## Tuning the density of NiPtIr2Si4 (Pm) by strain along [001] under uniaxial stress

At which strain along [001] under uniaxial stress does the density of NiPtIr2Si4 (Pm) come to 10.82 g/cm³, within 0.01 g/cm³? Calculations with PBE in VASP answer this. Runs are available only at the following settings: 0, +1.5, +3 and +4.5 %.

A first run at 0 % yields 10.94 g/cm³.

Going to +1.5 % is the natural next step, because the value is too high and stretching a crystal usually lowers its density. The run at +1.5 % gives 10.89 g/cm³.

Drawing a straight line through the last two results puts the target near +3.6 %. The closest setting on offer is +3 %, and it gives 10.84 g/cm³.

Going the same way a bit further, the run at +4.5 % gives 10.79 g/cm³.

The search ends without a match. Settings +3 % and +4.5 % are neighbours, and the target of 10.82 g/cm³ falls between their results, yet both miss the tolerance. The nearer one is +3 %, which gives 10.84 g/cm³. Drawing a straight line between the two results puts 10.82 g/cm³ at roughly +3.6 %.

The following table gathers every run described so far, listed in the order they were done.

| strain (%) | density (g/cm³) |
|---|---|
| 0 | 10.94 |
| 1.5 | 10.89 |
| 3 | 10.84 |
| 4.5 | 10.79 |